Which of the crystals of three elements comes closest to the wanted minimum direct gap

The question here is which of 17 crystals of three elements has a minimum direct gap of 3.5 eV, within 0.2 eV, where the minimum direct gap is calculated with PBE0@PBE in GPAW 26.7.0 one candidate at a time. These calculations start from structures that had already been relaxed with PBE.

For guidance, the table below gives the known mean atomic mass of each candidate.

| candidate | structure | mean atomic mass (u) |
|---|---|---|
| Zn3SnO4 | P3m1 | 47.36 |
| MgZnSe2 | P6_3mc | 61.91 |
| Ga3AlN4 | Pm | 36.52 |
| CaCO3 | Pnma | 20.02 |
| NaNbO3 | Amm2 | 32.78 |
| KMgF3 | cubic perovskite | 24.08 |
| AlGa2Sb3 | Imm2 | 88.62 |
| Ag2SiF6 | Fm-3m | 39.76 |
| LaTaO4 | R-3m | 63.98 |
| WMoO6 | Amm2 | 46.97 |
| KInS2 | R-3m | 54.51 |
| SiPbC2 | R3m | 64.83 |
| ZrHfS4 | Pmmn | 66.33 |
| Ga2AsP | P-4m2 | 61.34 |
| LiTaO3 | R-3c | 47.18 |
| LaIO | P4/nmm | 93.94 |
| WMoO6 | P4mm | 46.97 |

Among crystals of three elements, a higher mean atomic mass has mostly gone together with a smaller minimum direct gap in earlier results. We use this to choose the next candidate.

1. The search begins with ZrHfS4, at 2.5 eV.
2. Below target. The next choice is KInS2, with a lower mean atomic mass of 54.51 u. Its result is 3.5 eV.

That matches the target of 3.5 eV closely enough, and this crystal is the one the search was after.